### Search among crystals of space group P3m1 that contain sulfur for a target minimum direct gap

This section searches 9 crystals of space group P3m1 that contain sulfur for a minimum direct gap of 1.255 eV ± 0.030 eV. Calculations use WC in FLEUR, one candidate at a time. The calculations use structures previously relaxed with rev-vdW-DF2. Each candidate is listed with its known mean atomic mass.

```json
[
  {"candidate": "HfSeS", "mean atomic mass (u)": 96.51},
  {"candidate": "Hf5Se7S3", "mean atomic mass (u)": 102.76},
  {"candidate": "Mo2TeSe2S", "mean atomic mass (u)": 84.92},
  {"candidate": "GaGe2BiS5", "mean atomic mass (u)": 64.92},
  {"candidate": "InGe2BiS5", "mean atomic mass (u)": 69.93},
  {"candidate": "Sn5Se7S3", "mean atomic mass (u)": 82.84},
  {"candidate": "ZrSeS", "mean atomic mass (u)": 67.42},
  {"candidate": "MgGe2SnS5", "mean atomic mass (u)": 49.84},
  {"candidate": "WMoTe2S2", "mean atomic mass (u)": 99.85}
]
```

For crystals of space group P3m1 that contain sulfur, earlier results indicate that the minimum direct gap is mostly larger where the mean atomic mass is higher. Candidates are selected accordingly.

The first candidate is InGe2BiS5. Its minimum direct gap is 0.677 eV.

Too low. Next candidate with a higher mean atomic mass: WMoTe2S2 (99.85 u), result 1.275 eV.

With 1.275 eV, WMoTe2S2 meets the target of 1.255 eV after two runs.